The question is which of 9 crystals of space group R3 has a maximum zone-centre phonon frequency without LO shift of 453 cm⁻¹, within 10 cm⁻¹. The maximum zone-centre phonon frequency without LO shift is calculated for one candidate at a time with PET-OMat-S in UPET.

Here is the mean nearest-neighbour distance for each candidate, taken from earlier calculations:

\begin{tabular}{lr}
\hline
candidate & mean nearest-neighbour distance (Å) \\
\hline
CrFe3Si4 & 2.2772 \\
FeNi2SbO6 & 2.0046 \\
Si7Sn & 2.3902 \\
WGe3Pb3O12 & 1.8840 \\
NiIr3Si4 & 2.4219 \\
YAl3O6 & 1.9201 \\
SrCrFeAsO6 & 1.9443 \\
TiTaMn2O6 & 2.0095 \\
LaTi2SbO6 & 2.0711 \\
\hline
\end{tabular}

In crystals of space group R3, the mean nearest-neighbour distance and maximum zone-centre phonon frequency without LO shift have tended to move in opposite directions in earlier results: a larger mean nearest-neighbour distance mostly means a lower maximum zone-centre phonon frequency without LO shift. That guides the search.

The first candidate is WGe3Pb3O12, with a maximum zone-centre phonon frequency without LO shift of 828 cm⁻¹. That is too high, so the next candidate should have a larger mean nearest-neighbour distance: NiIr3Si4, with 2.4219 Å. It gives 366 cm⁻¹. Drawing a straight line through the last two points, the target corresponds to a mean nearest-neighbour distance near 2.3206 Å. The nearest remaining crystal is CrFe3Si4 (2.2772 Å), which gives 468 cm⁻¹. Since the result is too high, I moved to a crystal with a larger mean nearest-neighbour distance, namely Si7Sn (2.3902 Å), which gives 459 cm⁻¹. That is within tolerance, so this crystal is the answer to the search.